Calculations with SevenNet-l3i5 in SevenNet are used to find at which biaxial strain in the (010) plane the strain normal to the plane of Y2TaNbO8 (C2) equals -1.7 %, within 0.2 %. Calculations are available only at -2.4, -1.2, +1.2 and +2.4 %.

At +1.2 %, the first calculation gives -0.9 %.

So far the value is too high. It is known that a crystal that is stretched in a plane usually gets thinner across it, and this points to +2.4 % as the next setting. The calculation there gives -1.7 %. This meets the target of -1.7 % within the tolerance, which ends the search.